Using r2SCAN in the unnamed code, we looked for the strain along [0001] under uniaxial stress at which the mean nearest-neighbour distance of CdHgAsBr (R3m) equals 2.6376 Å to within 0.0009 Å. Runs are only possible at the following settings: -3.6, -2.4, -1.2 and 0 %.

The first run, at 0 %, gives 2.6445 Å. Our current value is too high. Physics points the way here: stretching a crystal usually moves its atoms apart. Following that, we moved to -1.2 % and obtained 2.6375 Å. The result is within the tolerance, which completes the search after two runs. By interpolation between the runs, exactly 2.6376 Å corresponds to about -1.18 %.